### Screening crystals of space group Cm for minimum direct gap

This section identifies which of 10 crystals of space group Cm has a minimum direct gap of 4.46 eV, within 0.10 eV. The minimum direct gap is calculated for one candidate at a time with PBE in CP2K.

From earlier calculations, the candidates have the following values of formation energy.

| candidate | formation energy (eV/atom) |
|---|---|
| Li4SiGeSe6 | -0.829 |
| Si5Ge6Sn | 0.054 |
| Mg2CdHgTe4 | -0.573 |
| LuAlGa2O6 | -2.458 |
| Sc2ZrSiO7 | -3.240 |
| ScAlGaInSe6 | -0.783 |
| Ge4SN4O | -0.267 |
| Al2GaInSb4 | -0.141 |
| MgCd2Te2Se | -0.710 |
| Al3Ga2Sb2As3 | -0.317 |

The choice of candidates rests on a trend seen in earlier results for crystals of space group Cm, where a higher formation energy mostly comes with a smaller minimum direct gap.

1. The initial calculation, for Mg2CdHgTe4, yields 0.93 eV.
2. Since the result is too low, Sc2ZrSiO7 is chosen next for its lower formation energy (-3.240 eV/atom). Its calculation yields 4.48 eV.

The result matches the target of 4.46 eV within the tolerance, so this is the crystal that was looked for.